For NaNdZr2O6 (Fm-3m), we search for the pressure that brings the mean nearest-neighbour distance to 2.179 Å, accepting any result within 0.004 Å. All runs use PET-OMat-S in UPET 0.3.1. Runs are available at 0, 10, 15 and 20 GPa and at no other settings.

The search opens with a run at 10 GPa, which gives 2.196 Å. The value obtained so far is too high. Since pressure usually brings the atoms closer together, the next run uses 20 GPa, which gives 2.164 Å.

Fitting a straight line through the last two runs, we expect the target near 15.3 GPa. The closest setting available is 15 GPa, and there the result is 2.179 Å. With this result inside the tolerance, we stop after three runs.